At which biaxial strain in the (0001) plane does the volume per atom of W3MoS8 (P-6m2) equal 18.240 Å³, within 0.070 Å³? PBE+D3(BJ) calculations in VASP are used to answer this. Runs are available at 0, +1.5, +3 and +4.5 % and at no intermediate or further settings.

Starting at +4.5 %, the calculated value is 18.714 Å³.

It is known that stretching a crystal usually gives it more volume. With the current value too high, this points to +3 % as the next setting. The run gave 18.261 Å³.

This is sufficiently close to the target of 18.240 Å³, so the search ends after two runs.